Tuning the density of states near the Fermi level of Co5Si3Ge2 (P4/mmm) by biaxial strain in the (001) plane

The aim is the biaxial strain in the (001) plane at which Co5Si3Ge2 (P4/mmm) has a density of states near the Fermi level of 0.64 states/eV per atom, within 0.01 states/eV per atom. Runs with PBEsol in VASP are used to find it. Runs are available only at 0, +0.75, +1.5 and +2.25 %.

Starting at +0.75 % gives a value of 0.68 states/eV per atom. This is too high, and one run does not show which way to go. A second run at 0 % gives 0.64 states/eV per atom. This meets the target of 0.64 states/eV per atom within the tolerance, and the search stops after two runs.